We ask at which biaxial strain in the (11-20) plane the density of LaCuO2 (R-3m) reaches 5.507 g/cm³, within 0.020 g/cm³, and answer with PBEsol calculations in the unnamed code. Runs are available at -3, -1.5, 0, +1.5 and +3 % and at no other setting.

Our first run uses +1.5 % and returns 5.415 g/cm³. With the value too low, the study turns to the side that the physics favours, because stretching a crystal usually lowers its density. It runs 0 % and obtains 5.505 g/cm³. The value is close enough to the target, so the search concludes after two runs.